At what pressure does ZrHfO4 (Cmmm) reach a density of 7.512 g/cm³, to within 0.020 g/cm³? I run PBEsol calculations in VASP 6.6.1 to answer that. I can run the calculations at 0, 4, 8 and 12 GPa and at no other settings.

I start at 0 GPa and get 7.368 g/cm³. The value so far is too low. Since pressure raises the density, I move to 8 GPa, which gives 7.625 g/cm³. Going by a straight line through the last two points, the target lies at about 4.5 GPa. So I take 4 GPa, the nearest setting, which gives 7.500 g/cm³. This lies within the tolerance, so I stop the search.